Calculations with LDA in Quantum ESPRESSO determine at which share of O replaced by Se the lattice parameter a of MgO (rock salt) comes to 4.6095 Å within 0.0600 Å. The available settings are limited to 0, 25, 75 and 100 %.

We start at 0 % and obtain 4.1635 Å. Since the first run starts from the edge of the range and gives too low a value, the search can only move one way. The run with 75 % follows and gives 5.1819 Å.

A linear estimate from the last two runs places the target near 33 %. We run the closest available setting, 25 %, and obtain 4.5938 Å. This lies within the tolerance of the target, and the search ends here.